**Screening of films with (110) faces for a target electron affinity**

The aim was to identify, among 8 films with (110) faces, a crystal whose electron affinity equals 3.355 eV to within 0.090 eV. Calculations at the PBE0@PBE level were run with GPAW 26.7.0 for one candidate at a time. The geometries used were obtained from a preceding relaxation with LDA.

The table below gives the band gap of each candidate, as obtained in earlier calculations.

```
candidate       crystal structure                     film  band gap (eV)
In5Sb3As2(110)                  –  11 Å, As at the surface            1.6
CsCl(110)                       –   8 Å, Cs at the surface            6.3
SiO2(110)                       –   12 Å, O at the surface            6.6
Ta2O5(110)                   Cmmm                   11.0 Å            5.0
Si4SeO7(110)                    –  12 Å, Se at the surface            4.5
InP(110)              zinc blende                   12.4 Å            2.5
BaS(110)                rock salt                    8.9 Å            3.8
InSb(110)                       –   9 Å, Sb at the surface            1.9
```

Earlier results for films with (110) faces show that those with a larger band gap mostly have a smaller electron affinity. This is used to guide the choice of candidates. A first calculation for BaS(110) gave 1.101 eV. The value falls short of the target. Accordingly, In5Sb3As2(110), whose band gap is smaller at 1.6 eV, was calculated next and yielded 3.663 eV. Drawing a straight line through the previous two results pointed to a band gap of about 1.9 eV. Among those left, InSb(110) (1.9 eV) was closest. Its result was 3.248 eV. The search was ended without a match. From the results obtained so far and the rule by which the search was guided, the band gap of the wanted crystal is expected to lie between 1.6 eV and 1.9 eV, but none of the untried candidates falls in that interval. The closest result was obtained for InSb(110), with 3.248 eV.